The task is to find which of 13 crystals of three elements has a maximum zone-centre phonon frequency without LO shift of 246.0 cm⁻¹, within 20.0 cm⁻¹. Single-candidate runs with optB88-vdW in SIESTA 5.4.2 are used.

For each candidate, the mean nearest-neighbour distance from earlier calculations is as follows.

| candidate | mean nearest-neighbour distance (Å) |
|---|---|
| Cd2AsI (R3m) | 2.691 |
| HfPbO3 (P4mm) | 2.171 |
| HfTiO4 (P-4m2) | 1.992 |
| SrCN2 (R-3m) | 1.604 |
| GaBP2 (P-4m2) | 2.141 |
| GaAlN2 (P3m1) | 1.928 |
| ZrTiS4 (P-3m1) | 2.511 |
| BaBrF (P4/nmm) | 2.932 |
| Sr2NF (R-3m) | 2.621 |
| Cd3Se2S (I-4m2) | 2.629 |
| ZrSeS (P3m1) | 2.623 |
| InCuSe2 (P-4m2) | 2.526 |
| Al3Sb2As (I-4m2) | 2.621 |

In earlier results for crystals of three elements, mean nearest-neighbour distance and maximum zone-centre phonon frequency without LO shift mostly move in opposite directions, with a larger mean nearest-neighbour distance corresponding to a lower maximum zone-centre phonon frequency without LO shift. Candidates are chosen accordingly. Starting with ZrTiS4 gives 359.1 cm⁻¹. The result is too high. Sr2NF, with a larger mean nearest-neighbour distance of 2.621 Å, follows and gives 435.8 cm⁻¹. For Sr2NF the value departs from the target despite its mean nearest-neighbour distance. Factors other than mean nearest-neighbour distance play a role, and the search goes on. Since the result exceeds the target, the search turns to Cd2AsI, whose mean nearest-neighbour distance is larger, at 2.691 Å. Its result is 209.9 cm⁻¹. This is too low, so a crystal with a smaller mean nearest-neighbour distance is next: Cd3Se2S, with a mean nearest-neighbour distance of 2.629 Å. It gives 255.2 cm⁻¹. This is within the tolerance of the target, so this crystal is the one sought.